The task is to find the shear strain between [110] and [001] at which WSi2 (I4/mmm) has a mean nearest-neighbour distance of 2.569 Å, within 0.001 Å. The runs use HISS in the unnamed plane-wave code. Results can be obtained for 0, +1.5, +3 and +4.5 %, and for no other settings.

To begin, +1.5 % is tried, giving 2.564 Å. Too low so far. A second run at 0 %, needed to see the direction, gives 2.569 Å. This is within the tolerance, so the search ends here.